**TiB2 (P6/mmm): the pressure required for a prescribed density**

Calculations at the PBEsol level in Quantum ESPRESSO were used to locate the pressure at which TiB2 (P6/mmm) attains a density of 4.756 g/cm³, to within 0.010 g/cm³. Runs can be carried out only at 0, 4, 8, 12 and 16 GPa, with no intermediate settings.

Starting at 0 GPa, we obtain 4.592 g/cm³. It is known that pressure raises the density. As the value reached so far is too low, the search moves to the side this points to, where 8 GPa gives 4.726 g/cm³. This moves toward the target without reaching it, and the next run, further on at 12 GPa, yields 4.789 g/cm³. Between the neighbouring settings 8 GPa and 12 GPa, the result passes through the target of 4.756 g/cm³, yet neither of them lies within the tolerance. The setting 8 GPa comes closest, giving 4.726 g/cm³, and a straight line between the two results reaches the target at about 9.9 GPa.